**Share of P replaced by N as a route to a target entropy at 298 K in GaP (zinc blende)**

Calculations with PET-OMAD-S in UPET 0.3.1 are used to find the share of P replaced by N at which GaP (zinc blende) has an entropy at 298 K of 24.6 J/(K·mol of atoms). A deviation of up to 0.5 J/(K·mol of atoms) is accepted. A run can be set up at 0, 25, 50, 75 and 100 %, but not at any other setting.

At 75 %, the first value is 19.7 J/(K·mol of atoms). That is too low. One run does not show which way to go, so a second run is made at 25 %. It gives 24.6 J/(K·mol of atoms). This is within the tolerance. The search is complete.